The aim is to identify, among 15 crystals of four elements, a crystal with a band gap of 1.57 eV within 0.06 eV, calculating the band gap of one candidate after another with rSCAN in GPAW. The crystal structures used here had been relaxed beforehand with PBE+D3(BJ).

The mean atomic mass of every candidate is already known and is listed below.

| candidate | structure | mean atomic mass (u) |
|---|---|---|
| ReMoSeS3 | Pm | 76.2 |
| SiGeCO2 | C222_1 | 28.9 |
| Mo4Te3Se2S3 | P3m1 | 85.1 |
| In4TeSe2S | P3m1 | 97.1 |
| ZrHf3Se4S4 | Pm | 89.2 |
| WMoSeS3 | P3m1 | 75.8 |
| NbSbAs2I2 | P-6m2 | 103.1 |
| ZrHf2Se2S4 | P3m1 | 81.6 |
| ZrHfSe2S2 | P3m1 | 82.0 |
| Ga3InSeS3 | P3m1 | 62.4 |
| ScVTe2Se2 | P-6m2 | 84.8 |
| W3SnSe5S3 | P3m1 | 96.8 |
| Al4TeSe2S | P3m1 | 53.2 |
| Ga4TeSe2S | P3m1 | 74.6 |
| ScPTe2Se2 | P-6m2 | 81.5 |

Earlier results for crystals of four elements point to a tendency for the band gap to be smaller when the mean atomic mass is higher, and the search makes use of this.

Starting with In4TeSe2S, the calculation gives 0.53 eV. Since the result lies below the target, the next candidate should have a lower mean atomic mass. The crystal Ga4TeSe2S, with 74.6 u, gives 0.97 eV. To bring the result up, a crystal with a lower mean atomic mass is needed, and Ga3InSeS3, with a mean atomic mass of 62.4 u, gives 1.53 eV. This result lies within the tolerance, and the crystal is the one sought.